**Determination of the share of As replaced by Sb at which Al5GaAs6 (Pmm2) attains a specified lattice parameter c**

The share of As replaced by Sb at which the lattice parameter c of Al5GaAs6 (Pmm2) reaches 6.102 Å, within 0.020 Å, is sought. It is determined by calculations with PET-MAD-S 1.6 in UPET. No settings other than 0, 33.3, 66.7, 83.3 and 100 % are available for runs.

The first run, at 0 %, gives 5.681 Å. The first run was made at an extreme of the available settings, and the value obtained was too low. Only the settings on one side therefore remain, and 66.7 % is taken next. It gives 6.019 Å. On a straight line through the last two results the target lies near 83 %. This is approximated by 83.3 %, which gives 6.097 Å. The result agrees with the target, 6.102 Å, to within the tolerance. The search is therefore stopped.